### GaSb (zinc blende): finding the shear strain between [110] and [001] that gives the wanted mean nearest-neighbour distance

Runs with HSE06 in the unnamed code are used to pin down the shear strain between [110] and [001] at which the mean nearest-neighbour distance of GaSb (zinc blende) equals 2.6539 Å, to within 0.0020 Å. Only 0, +2.25, +4.5 and +6.75 % are on offer as run settings.

The first run, at 0 %, gives 2.6586 Å.
Value too high on the first run, at the limit of the range. With only one side left to try, +2.25 % is the obvious next step. It returns 2.6461 Å.
Neither 0 % nor +2.25 % is close enough, although 2.6539 Å lies between their results and no setting exists in between. The nearer of the two is 0 %, at 2.6586 Å. A linear estimate gives roughly +0.8 % for the target.